**SrTiO3 (I4/mcm): choice of biaxial strain in the (001) plane for a target band gap**

For SrTiO3 (I4/mcm), the biaxial strain in the (001) plane is varied until the band gap comes within 0.01 eV of 2.14 eV. All runs use PBE in GPAW 26.7.0. Only -3, -2, -1 and 0 % can be used as settings.

The first run, at −2 %, gives 2.07 eV. The value is below the target. A second run at 0 % is needed to find the direction. It gives 1.92 eV.

A linear estimate from the last two runs puts the target near −2.9 %. The run is made at −3 %, the closest available setting. The result is 2.14 eV. The result meets the target within the tolerance. No further runs are needed.

The complete set of runs is tabulated here in sequence.

```
strain (%),band gap (eV)
-2,2.07
0,1.92
-3,2.14
```